### Which biaxial strain in the (100) plane brings CaC2 (I4/mmm) to the wanted volume per atom

I searched for the biaxial strain in the (100) plane at which the volume per atom of CaC2 (I4/mmm) is 15.60 Å³, give or take 0.03 Å³, using PBEsol in Quantum ESPRESSO 7.5. Only 0, +0.8, +1.6 and +2.4 % are available as settings for these runs.

Starting at 0 %, the calculation gave 15.39 Å³. With the current value too low, and given that stretching a crystal usually gives it more volume, the sensible next step was +0.8 %. It produced 15.58 Å³. Since that falls inside the tolerance, no further runs were needed. In total it took two runs.